For HC2 (P2_1/c), we search for the pressure that gives a minimum direct gap of 2.39 eV within 0.01 eV. The runs use LDA in CP2K. The crystal structures were relaxed with r2SCAN+D3(BJ) beforehand. Calculations are available only at 0, 1, 2 and 3 GPa.

Run one uses 3 GPa and gives 2.31 eV. The search began at an end of the available settings. That result falls short of the target. The next candidate is 2 GPa, on the only side left. It yields 2.35 eV. A linear estimate from the last two runs gives about 1.0 GPa. We run at 1 GPa, the closest setting, and obtain 2.41 eV. No setting meets the tolerance. The target of 2.39 eV lies between the results for 1 GPa and 2 GPa, two neighbouring settings. The closer one is 1 GPa, with 2.41 eV. A straight line between the two results reaches the target near 1.3 GPa.

The following table gives every run in sequence.

| pressure (GPa) | minimum direct gap (eV) |
|---|---|
| 3 | 2.31 |
| 2 | 2.35 |
| 1 | 2.41 |